Among 12 point defects in crystals that contain indium, we want one whose substitution energy comes to 2.251 eV, within 0.200 eV. The calculations use SevenNet-0+D3(BJ) in SevenNet, one candidate at a time. Each candidate's change in volume per atom is known from earlier calculations, as shown in this table:

```
candidate,crystal structure,defect,change in volume (%)
In6SbAs5,P3m1,"Ge-doped, cell of 36 atoms",0.3
GaInAs2,Amm2,"Zn-doped, cell of 32 atoms",0.0
GaIn2Sb3,Imm2,"Ge-doped, cell of 30 atoms",0.4
GaIn3TeSe3,P3m1,"Br-doped, cell of 32 atoms",0.3
In3SbAs2,I-4m2,"Se-doped, cell of 30 atoms",-0.8
CuInS2,I-42d,"Fe-doped, cell of 32 atoms",-2.4
Al3Ga2InN6,P3m1,"Zn-doped, cell of 36 atoms",1.3
In2Si2O7,C2/m,"Te-doped, cell of 55 atoms",0.4
In3As2P,Pmm2,"Se-doped, cell of 24 atoms",1.3
In4TeSe2S,P3m1,"Al-doped, cell of 32 atoms",-1.3
Al2GaInO6,R3,"Cd-doped, cell of 40 atoms",0.5
ScAl2InO6,P-3m1,"Ge-doped, cell of 30 atoms",1.6
```

Earlier results for point defects in crystals that contain indium show that those with a larger change in volume per atom mostly have a higher substitution energy. We use this to guide our choice.

Our first candidate, Ge-doped GaIn2Sb3, gives 0.568 eV. To bring the value up, we go to a crystal with a larger change in volume per atom: Ge-doped ScAl2InO6, at 1.6 %. This gives 4.474 eV. Too high. So we look for a smaller change in volume per atom and choose Cd-doped Al2GaInO6, at 0.5 %. Its result is 2.183 eV. This crystal matches the target of 2.251 eV, so we are done after three runs.